What strain along [11-20] under uniaxial stress brings Al2InCuO4 (P-6m2) to the wanted mean nearest-neighbour distance

We look for the strain along [11-20] under uniaxial stress that brings the mean nearest-neighbour distance of Al2InCuO4 (P-6m2) to 1.929 Å, allowing a deviation of 0.001 Å. Each run uses PBEsol in VASP. We are restricted to runs at -2.25, -1.5, -0.75 and 0 %.

The first run, at 0 %, gives 1.938 Å. It is known that stretching a crystal usually moves its atoms apart. Since the value so far is too high, this points the search toward -1.5 %, and that setting gives 1.932 Å.

From a straight line through the two latest points, the target should be near -2.25 %. At -2.25 %, the nearest possible setting, we get 1.929 Å. This is within the tolerance of the target, so the search ends here.